## Share of Se replaced by S required for a given mean nearest-neighbour distance of InSe (rock salt)

The target is a mean nearest-neighbour distance of 2.91 Å for InSe (rock salt), to within 0.01 Å. The setting varied is share of Se replaced by S, and each run uses r2SCAN in the unnamed code. Of all possible settings, only 0, 25, 50, 75 and 100 % are covered by calculations.

Starting at 100 % yields 2.82 Å. Too low a value at the very first setting, which lies at one end of the range, leaves settings on one side only. Of these, 75 % is tried next and gives 2.85 Å. The last two runs, joined by a straight line, point to roughly 25 %. 25 % is the closest setting available and yields 2.91 Å. That result meets the target of 2.91 Å within the tolerance, so no further runs are needed.